Step by step: choosing the pressure for a wanted band gap in Sr2HfSnO6 (Fm-3m)

We searched for the pressure at which Sr2HfSnO6 (Fm-3m) had a band gap of 3.778 eV, allowing a deviation of 0.020 eV. All runs used PBE in VASP 6.6.1. We restricted ourselves to 0, 2, 4 and 6 GPa, because no calculations could be carried out at any other setting.

The first run, at 2 GPa, gave 3.900 eV. That was too high. To learn which way the value changed, we ran a second calculation at 0 GPa, which gave 3.765 eV. This met the target of 3.778 eV within the tolerance, so we stopped.